**Screening crystals that contain calcium for a given longitudinal speed of sound**

Among 15 crystals that contain calcium, one with a longitudinal speed of sound of 5.70 km/s, within 0.20 km/s, is sought. Calculations use PET-OMAD-S in UPET, for one candidate at a time.

For each candidate, the mean nearest-neighbour distance is known from earlier work. The table collects these results.

```
candidate      structure  mean nearest-neighbour distance (Å)
CaLa              P4/mmm                                3.598
Ca2AgGe             Amm2                                2.905
Sr5CaBi2N2        I4/mmm                                2.746
Ca4As2O           I4/mmm                                2.548
CaAl2C2            P-3m1                                2.177
K2Ca2SbAs           P4mm                                3.129
CaCN2               R-3m                                1.536
Ca6As2PI3           C2/m                                2.961
CaAuSb      half-Heusler                                2.903
CaMg2As2           P-3m1                                2.720
Sr2CaO3            P-3m1                                2.488
Ca2GaPb             Amm2                                3.018
CaTiPN               R3m                                2.301
CaGeBH              P3m1                                1.723
CaMg10Cd          P6/mmm                                3.058
```

Earlier work on crystals that contain calcium shows a trend. A larger mean nearest-neighbour distance mostly comes with a lower longitudinal speed of sound. The next candidate is chosen with this in mind.

1. CaMg10Cd is calculated first. It gives 4.89 km/s.
2. The result is too low. We turn to a smaller mean nearest-neighbour distance and choose Sr5CaBi2N2 (2.746 Å). It yields 4.29 km/s.
3. Sr5CaBi2N2 does not follow the rule of thumb. Its result is further from the target. Other factors besides the mean nearest-neighbour distance must matter. We go on. Since the result is too low, CaTiPN comes next. Its mean nearest-neighbour distance of 2.301 Å is smaller. The calculation gives 7.34 km/s.
4. The last two results suggest, on a straight line, a mean nearest-neighbour distance of about 2.540 Å. So Ca4As2O comes next, with 2.548 Å. It gives 5.75 km/s.

This is the crystal that was looked for. The search took four runs.